This section determines the isotropic strain for which Pd (fcc) attains a volume per atom of 16.19 Å³, to within 0.05 Å³, using r2SCAN calculations in the unnamed plane-wave code. Only the settings 0, +0.5, +1, +1.5, +2, +2.5 and +3 % are available for the runs.

As a starting point, a run at +1.5 % yields 15.63 Å³. So far the value is too low. Since a stretched lattice has more volume per atom, the next setting should lie on the side that corrects this, and +2 % was chosen. It gave 15.86 Å³. By a linear estimate from the two most recent runs, the target lies at about +2.72 %. The calculation at the nearest available setting, +2.5 %, gives 16.10 Å³. The last step went in the right direction but not far enough, so the next run is made further on, at +3 %. It gives 16.33 Å³. Between the neighbouring settings +2.5 % and +3 %, the result passes through the target of 16.19 Å³, but neither setting itself lies within the tolerance. A straight line between their results suggests the target would be reached at about +2.70 %. The closest actual result is that of +2.5 %, namely 16.10 Å³.